The goal is a uniaxial stress of -1.04 GPa for NaMnFeO4 (Imma), with a tolerance of 0.10 GPa, and the setting we vary is the strain along [001] under uniaxial stress. Each run is a PBE calculation in VASP. The set of possible runs is limited to -1.5, -0.75, +0.75 and +1.5 %.

Starting at +0.75 %, the result is 0.51 GPa.

The value so far is too high. We know that more stretching needs more tensile stress, so the next setting should lie on the side that corrects this. That points to -1.5 %, which gives -1.06 GPa.

That meets the target of -1.04 GPa within the tolerance. The search took two runs in total.